### Controlling the band gap of BiF3 (Pnma) with the biaxial strain in the (001) plane: a worked exercise

We want the biaxial strain in the (001) plane at which BiF3 (Pnma) has a band gap of 4.474 eV. A deviation of up to 0.008 eV is acceptable. The calculations use PBE in CP2K. Runs are possible only at the settings -4.5, -3, -1.5 and 0 %.

We begin at 0 %. The result is 4.514 eV. The first setting lies at the end of the range. Its value is too high. So the search continues on the one side that is left, with −3 %. This gives 4.402 eV.

We draw a straight line through the last two results. It meets the target near −1.1 %. We run at −1.5 %, the closest setting, and get 4.470 eV. That is close enough to 4.474 eV. No further run is needed.